**Lattice parameter a of YSe (rock salt) as a function of share of Se replaced by P**

This search looks for the share of Se replaced by P that gives YSe (rock salt) a lattice parameter a of 5.765 Å, with a tolerance of 0.001 Å. All runs use PBE in VASP. Runs are available only at 0, 6.25, 12.5 and 25 %.

Starting at 6.25 % gives a value of 5.767 Å. This is too high, and one run does not show which way to go. A second run at 0 % gives 5.770 Å.

A linear estimate from the last two results puts the target near 10.4 %. The closest setting is 12.5 %, which gives 5.765 Å. This meets the target of 5.765 Å within the tolerance, and the search stops after three runs.